Among 11 crystals of space group Cm that contain phosphorus, we look for a band gap of 0.70 eV. Anything within 0.05 eV will do. The band gap comes from PBE calculations in Quantum ESPRESSO, done for one candidate after another.

From earlier calculations, we have the following values of formation energy.

```
candidate    formation energy (eV/atom)
Al5Ga2As6P                       -0.465
Ga6AsP5                          -0.278
AlGa5PN5                         -0.435
B4PN3                            -0.578
AlGaIn4As5P                      -0.284
Ga8SbAsP6                        -0.351
Al2Ga4As3P3                      -0.432
Ga6SbAs3PN                       -0.189
Al4In3As6P                       -0.379
Al2In4As3P3                      -0.318
Al2GaInP4                        -0.471
```

Here a rule from crystals of space group Cm that contain phosphorus helps. As the formation energy goes up, the band gap mostly goes down in these crystals. We choose accordingly.

1. Our first calculation is for Al2In4As3P3. It gives 0.38 eV.
2. To bring the value up, the next candidate has a lower formation energy: Al4In3As6P (-0.379 eV/atom). The result is 0.73 eV.

So this is the crystal that matches the target of 0.70 eV. The search ends.